The search covers 9 crystals of three elements. The target is an effective electron mass of 0.19 mₑ with a tolerance of 0.02 mₑ, and each candidate is calculated singly with MS1 in VASP. For each candidate, earlier calculations provide the minimum direct gap. They are summarised below.

\begin{tabular}{lr}
\hline
candidate & minimum direct gap (eV) \\
\hline
BeGeN2 (I-42d) & 3.81 \\
MgGeN2 (I-42d) & 3.07 \\
MgTiN2 (I-42d) & 3.08 \\
SrAg2Te2 (P-3m1) & 1.10 \\
MgCdS2 (P3m1) & 2.52 \\
SrAg2S2 (P-3m1) & 1.23 \\
TiZnN2 (I-42d) & 2.83 \\
Ba3Ga2O6 (I4/mmm) & 1.78 \\
SrAg2Se2 (P-3m1) & 0.87 \\
\hline
\end{tabular}

Earlier results for crystals of three elements show that a larger minimum direct gap mostly goes with a larger effective electron mass. This trend guides the choice of candidates. The calculation begins with MgCdS2 and yields 0.23 mₑ. The result is above the target. Moving to a smaller minimum direct gap leads to Ba3Ga2O6, whose minimum direct gap is 1.78 eV. The calculation gives 0.35 mₑ. Contrary to the expected trend, Ba3Ga2O6 takes the value further from the target. This shows that the minimum direct gap is not the only factor. The search continues. Since the result is too high, a candidate with a smaller minimum direct gap is chosen. SrAg2Te2 has a minimum direct gap of 1.10 eV and gives 0.12 mₑ. A linear estimate from the last two results places the target near a minimum direct gap of 1.31 eV. The closest remaining candidate is SrAg2S2, at 1.23 eV. Its result is 0.20 mₑ. It meets the target of 0.19 mₑ within the tolerance. The search ends after four runs.